Setting the biaxial strain in the (110) plane to reach a chosen density in GaInTe2 (I4/mcm)

At which biaxial strain in the (110) plane does the density of GaInTe2 (I4/mcm) come to 5.748 g/cm³? We accept results within 0.020 g/cm³. The calculations use r2SCAN in the unnamed plane-wave code. Only the following settings are possible for the runs: -2, -1, 0, +1 and +2 %.

We begin with a run at 0 %. It gives 5.903 g/cm³. The value so far is too high. We know that stretching a crystal usually lowers its density. So the next run used +1 %. It gave 5.825 g/cm³. We draw a straight line through the last two results. It meets the target at about +2.0 %. So we run at +2 %, the closest available setting, and get 5.748 g/cm³. This is within the tolerance of the target, so the search ends.